Search for a target band gap among crystals that contain indium

Using r2SCAN in the unnamed plane-wave code, the band gap is calculated for candidates from a set of 13 crystals that contain indium, one after another, until one reaches 1.0 eV within 0.1 eV. The following table gives the known mean atomic mass of every candidate.

| candidate | mean atomic mass (u) |
|---|---|
| Al2GaIn2Sb5 (R3m) | 96 |
| Ga2InN3 (I-4m2) | 49 |
| GaIn2Cu3O6 (C2/m) | 49 |
| In4Au (Ccce) | 131 |
| In3Rh2 (P-3m1) | 110 |
| Ba2MgInSi2 (Pmm2) | 78 |
| Al2Ga2InSb5 (R3m) | 92 |
| GaInO3 (P6_3/mmc) | 47 |
| ZnIn3Se3S (Pm-3m) | 85 |
| AlGa3In2P6 (Cm) | 54 |
| AlGa10InAs2P10 (P1) | 54 |
| Ga4In2As3P3 (P1) | 69 |
| GaInAg2Te4 (I-4) | 114 |

Earlier results for crystals that contain indium indicate that the mean atomic mass and the band gap mostly move in opposite directions. Candidates with a higher mean atomic mass are therefore expected to have a smaller band gap.

Starting with Al2GaIn2Sb5, the search obtains a band gap of 0.2 eV.

Because the last result is too low, the search moves to a crystal with a lower mean atomic mass, namely AlGa3In2P6 (54 u). The result is 0.8 eV.

This is too low, so the next candidate should have a lower mean atomic mass: GaInO3, with 47 u. It gives 2.2 eV.

Since the result is above the target, a crystal with a higher mean atomic mass is chosen next. This is Ga2InN3, whose mean atomic mass is 49 u, and its result is 1.0 eV.

That result is within the tolerance, so this is the crystal that was sought.